One candidate at a time, the band gap of 10 crystals of space group P1 is calculated with PBE in the unnamed plane-wave code until one comes to 3.5 eV, within 0.1 eV.

The table below lists the mean atomic mass already known for each candidate.

```
candidate	mean atomic mass (u)
BaAg2F6	51.9
WCl4F2	51.9
NiPdPt2Os8	173.1
RbH2	29.2
Bi2Te2O3	103.0
Be2SeO4	23.0
Zr3Ti3TaRe5	127.4
Zn5Be2CdHg4Te12	116.3
K	39.1
Ba2V3Tl5O12	74.6
```

Trend from earlier results, limited to crystals of space group P1: higher mean atomic mass, mostly smaller band gap. Candidates are picked accordingly.

The search starts with WCl4F2, which gives 2.3 eV.

To bring the value up, Be2SeO4 is taken next, with a lower mean atomic mass of 23.0 u. It gives 3.5 eV.

The target value 3.5 eV is met by this crystal, and the search stops.